The strain along [010] under uniaxial stress is adjusted until the mean nearest-neighbour distance of TaW3Mo2 (Cm) lies within 0.002 Å of 2.674 Å. Each run uses LDA as implemented in SIESTA. Only the settings -3, -2, -1 and 0 % are accessible in the calculations.

A first calculation is made at 0 %. It yields 2.714 Å.

The last result was too high. The correction follows from the fact that stretching a crystal usually moves its atoms apart. The next run was made at -2 %. This gave 2.690 Å.

A linear estimate from the last two results points to about -3.3 %. The run at -3 %, the closest available setting, gives 2.674 Å.

The target was 2.674 Å, and this result lies within the tolerance. The search therefore ends.